# Elastic constant C11 as a selection criterion within crystals of space group I-4m2

The aim is to find, among 11 crystals of space group I-4m2, a crystal whose elastic constant C11 is 106 GPa to within 3 GPa. The elastic constant C11 was computed with LDA in CP2K, one candidate at a time. From earlier calculations, the volume per atom of each candidate is known. We list these values here.

| candidate | volume per atom (Å³) |
|---|---|
| AlGa2N3 | 10.864 |
| GaIn2Sb3 | 31.709 |
| Al2BAs2P | 18.381 |
| Al3SbAs2 | 24.245 |
| Al5As2P3 | 20.900 |
| Ge5Pb | 24.188 |
| AlGa2As3 | 22.252 |
| Al2GaAs2P | 21.482 |
| Al2GaSb3 | 28.192 |
| Ga3SbAs2 | 24.014 |
| Al2InSbP2 | 24.183 |

In earlier results for crystals of space group I-4m2, the volume per atom and the elastic constant C11 mostly move in opposite directions, so that a larger volume per atom goes with a lower elastic constant C11. We use this to pick candidates. A first calculation for Ge5Pb gives 118 GPa. Too high a value calls for a larger volume per atom. The next candidate is Al2GaSb3, at 28.192 Å³, and it gives 106 GPa. With this result, the crystal is identified after two runs.